Searching crystals of three elements for the desired shear modulus

This section follows a search through 13 crystals of three elements for a shear modulus of 47.2 GPa, with a tolerance of 3.0 GPa, where each candidate was calculated in turn with PBE+D3(BJ) in Quantum ESPRESSO 7.5. The table below lists the volume per atom of each candidate, as known from earlier calculations.

```
candidate  structure  volume per atom (Å³)
Al2SeS           R3m                 22.90
SnPbBr6           R3                 34.06
BiBrO         P4/nmm                 20.90
GaBP2            R3m                 15.62
In2SbI        P6_3mc                 40.11
Mg2IBr3         P3m1                 28.19
MgCd2Cl6       P-31m                 24.15
ZnSiN2           R3m                 10.49
Au2BrCl        I-4m2                 26.21
LiInO2        P4/nmm                 11.48
AlClO           Pmmn                 15.03
SbAsI6            R3                 38.25
Ga2AsP         P-4m2                 21.46
```

For crystals of three elements, previous results indicate that the shear modulus is mostly lower when the volume per atom is larger, and the search made use of this.

Starting with SbAsI6, the calculation yields 8.3 GPa.

To raise the value, the search moves to a smaller volume per atom and takes Au2BrCl (26.21 Å³), which gives 2.8 GPa.

That Au2BrCl moves the result away from the target shows that the volume per atom is not the only factor at work, and the search carries on. Being too low, the result leads to LiInO2, a candidate with a smaller volume per atom of 11.48 Å³. Its calculation gives 45.2 GPa.

LiInO2 meets the target with 45.2 GPa, close to 47.2 GPa, after three runs in all.